Aim: to find the share of Se replaced by Te at which the lattice parameter a of Ga2SeS (single layer) reaches 3.698 Å, within 0.009 Å. Method: WC calculations in SIESTA. The protocol allows calculations at 0, 25, 50, 75 and 100 % and at no intermediate or further settings.

At 25 % the first result is 3.734 Å.

With the result above the target and only one point available, a probe at 75 % follows and yields 3.824 Å.

Drawing a straight line through the two latest results puts the target near 5 %, so the next run is at 0 %. It gives 3.692 Å.

This meets the target of 3.698 Å within the tolerance, and the search stops here.

The runs described above are listed below in the order in which they were carried out.

\begin{tabular}{lr}
\hline
share replaced (\%) & a (Å) \\
\hline
25 & 3.734 \\
75 & 3.824 \\
0 & 3.692 \\
\hline
\end{tabular}